The aim is to find which of 15 crystals that contain niobium has a maximum zone-centre phonon frequency without LO shift of 209 cm⁻¹, within 20 cm⁻¹. The maximum zone-centre phonon frequency without LO shift is calculated for one candidate at a time with MACE-MPA-0 in MACE.

The candidates and their known mean atomic mass are as follows.

<table>
<tr><th>candidate</th><th>structure</th><th>mean atomic mass (u)</th></tr>
<tr><td>Hf2Ti2NbC5</td><td>Imm2</td><td>60.57</td></tr>
<tr><td>Ta2Nb5P7</td><td>C2/m</td><td>74.52</td></tr>
<tr><td>TiNb2MoC2</td><td>Cm</td><td>58.94</td></tr>
<tr><td>NbWMo2Ge8</td><td>Pmmm</td><td>87.47</td></tr>
<tr><td>Nb2AlC</td><td>P6_3/mmc</td><td>56.20</td></tr>
<tr><td>NbGe2Sn</td><td>P-4m2</td><td>89.22</td></tr>
<tr><td>LiNb2AlO6</td><td>Pmm2</td><td>31.57</td></tr>
<tr><td>TaNb3C3</td><td>R3m</td><td>70.81</td></tr>
<tr><td>YTaNbAlO8</td><td>P2</td><td>43.14</td></tr>
<tr><td>HfNb2CN2</td><td>I4mm</td><td>67.39</td></tr>
<tr><td>ZrHfNb2N4</td><td>Pmmm</td><td>63.94</td></tr>
<tr><td>TiNbO4</td><td>Pmma</td><td>34.13</td></tr>
<tr><td>Zr3NbO8</td><td>Pmmm</td><td>41.21</td></tr>
<tr><td>SrNbRu2Si2</td><td>P4mm</td><td>73.14</td></tr>
<tr><td>NbW</td><td>CsCl type</td><td>138.37</td></tr>
</table>

The candidates are crystals that contain niobium. For such crystals that contain niobium, earlier results link a higher mean atomic mass with a lower maximum zone-centre phonon frequency without LO shift in most cases. The choice relies on this link.

Starting with SrNbRu2Si2, the result is 325 cm⁻¹.

The result is too high, so the next candidate has a higher mean atomic mass: NbWMo2Ge8, at 87.47 u. It gives 250 cm⁻¹.

Joining the two most recent results by a straight line indicates a mean atomic mass of about 95.30 u. Among those left, NbGe2Sn (89.22 u) lies nearest and gives 203 cm⁻¹.

With this result the target of 209 cm⁻¹ is met, and the search stops after three runs.